Among 10 films that contain aluminium, I searched for a surface energy of 0.83 J/m² within 0.04 J/m², running PET-OMat-S+D3(BJ) in UPET for one candidate at a time. The table lists the mean nearest-neighbour distance for each candidate, from previous calculations.

```
candidate          crystal structure    film  mean nearest-neighbour distance (Å)
InAlSb2(11-20)                   R3m  11.2 Å                                 2.70
GaAlN2(010)                       Cm   7.9 Å                                 1.87
AlIn3P4(11-20)                  P3m1   6.1 Å                                 2.46
AlGaIn3As3N2(010)                 Cm   7.8 Å                                 2.15
Al2GaAsP2(11-20)                P3m1   5.9 Å                                 2.36
LaAlO3(100)                   I4/mcm   5.4 Å                                 1.95
AlIn4As5(100)                  I-4m2   4.3 Å                                 2.57
Sc2Al3InN6(10-10)               P31m  14.8 Å                                 1.92
AlGa2As2N(100)                 I-4m2   7.6 Å                                 2.19
AlGaPN(11-20)                   P3m1   7.0 Å                                 1.97
```

Among films that contain aluminium, a larger mean nearest-neighbour distance has mostly gone with a lower surface energy in earlier results, so the search uses that.

LaAlO3(100) first: 1.49 J/m². The result is too high. Al2GaAsP2(11-20), whose mean nearest-neighbour distance is 2.36 Å and so larger, gives 1.06 J/m². A linear estimate through the last two runs gives about 2.58 Å in mean nearest-neighbour distance. The closest candidate not yet run is AlIn4As5(100), at 2.57 Å. It gives 0.61 J/m². From a straight-line estimate the target should lie at a mean nearest-neighbour distance of about 2.47 Å. Next is AlIn3P4(11-20) (2.46 Å), giving 0.81 J/m². That is close enough to 0.83 J/m² to be within the tolerance, so this crystal is the one sought.